The task is to find, among 10 crystals that contain sodium, a crystal whose maximum zone-centre phonon frequency without LO shift is 217 cm⁻¹ to within 10 cm⁻¹. I run PET-OMAD-S calculations in UPET 0.3.1 for one candidate after another.

The following table lists the bulk modulus for every candidate, as known from earlier calculations.

```
candidate            bulk modulus (GPa)
Na2LiCuSe2 (P-6m2)                   34
Cs2NaYF6 (Fm-3m)                     36
NaLiSc2S4 (P4/mmm)                   76
NaSnAs (P6_3mc)                      28
NaYZnN2 (I4mm)                       89
NaMoSO (R3m)                         98
NaLiAl2Se4 (P4/mmm)                  61
NaBr (rock salt)                     21
Na2LiInP2 (P-4m2)                    39
Rb2NaRhF6 (Fm-3m)                    42
```

Within crystals that contain sodium, the earlier data show that a higher bulk modulus usually means a higher maximum zone-centre phonon frequency without LO shift. This guides which crystal I look at next. My first calculation is for NaMoSO, and it gives 497 cm⁻¹. Too high, so the next candidate should have a lower bulk modulus. I pick NaLiAl2Se4, with 61 GPa, which gives 341 cm⁻¹. A linear estimate based on the last two results points to a bulk modulus of about 32 GPa. With 34 GPa, Na2LiCuSe2 is the closest candidate left. It gives 460 cm⁻¹. With Na2LiCuSe2 the value moved the wrong way, which shows that the bulk modulus is not the only thing that matters. The search goes on. Since the value is too high, I choose a crystal with a lower bulk modulus, namely NaBr at 21 GPa. Its result is 135 cm⁻¹. If I draw a straight line through the last two results, the target falls at a bulk modulus of about 24 GPa. The closest remaining candidate is NaSnAs, at 28 GPa, and it yields 218 cm⁻¹. This candidate is the one I wanted, found after five runs.